To find the biaxial strain in the (110) plane that gives SrTaO3 (cubic perovskite) a density of 7.74 g/cm³ within 0.02 g/cm³, I ran a series of PBEsol calculations with the unnamed code. I could run the calculations only at the following settings: 0, +1.5, +3 and +4.5 %.

I began at 0 %, which gave 8.11 g/cm³.

It is known that stretching a crystal usually lowers its density. Because the current value was too high, this pointed to +1.5 % as the next setting, and the run there gave 7.99 g/cm³.

According to a linear estimate, the target lies at about +4.6 %. The run at +4.5 %, as close to this as the settings allow, gave 7.74 g/cm³.

Since this value lies within the tolerance, no further runs were needed, and the search took three runs in total.